Strain along [001] under uniaxial stress needed to reach a target volume per atom in AlIn3P4 (Cm)

At which strain along [001] under uniaxial stress does the volume per atom of AlIn3P4 (Cm) reach 24.009 Å³, within 0.010 Å³? This is answered here by calculations with r2SCAN in VASP. For this question, results exist at -2.4, -1.6, -0.8 and 0 % only.

Run one is made at 0 %. It gives 24.282 Å³. The value so far is too high. Since stretching a crystal usually gives it more volume, the next setting to try is -1.6 %, which gives 24.102 Å³. Drawing a straight line through the last two points gives about -2.43 % for the target. The nearest setting we can use is -2.4 %. It gives 24.013 Å³. The value is within the tolerance, which completes the search after three runs.